Which crystal, of 9 crystals that contain gallium, reaches a bulk modulus of 92 GPa, within 4 GPa? Candidates are calculated singly with PBEsol in the unnamed code. The table lists the formation energy of each candidate, taken from earlier calculations.

```
candidate     structure  formation energy (eV/atom)
Ga3In3Sb2As4         Cm                       -0.16
Ga2SbAs            P3m1                       -0.18
GaIn3Sb2As2       P-4m2                       -0.12
Ga5SbAs3P           R3m                       -0.26
LuGaO3              R-3                       -2.69
ZnGaIn3CdO8         R3m                       -1.57
AlGaSbP              Pm                       -0.26
GaIn3Te2S4           Cm                       -0.49
LaGa3Rh            I4mm                       -0.71
```

Earlier results for crystals that contain gallium show that those with a higher formation energy mostly have a lower bulk modulus. This guides the choice of candidate.

1. Starting with ZnGaIn3CdO8 gives 149 GPa.
2. That is too high, so the next candidate has a higher formation energy: GaIn3Te2S4, at -0.49 eV/atom. It gives 19 GPa.
3. The last result is too low. A lower formation energy points to LaGa3Rh (-0.71 eV/atom), which gives 95 GPa.

This crystal meets the target of 92 GPa, and the search ends after three runs.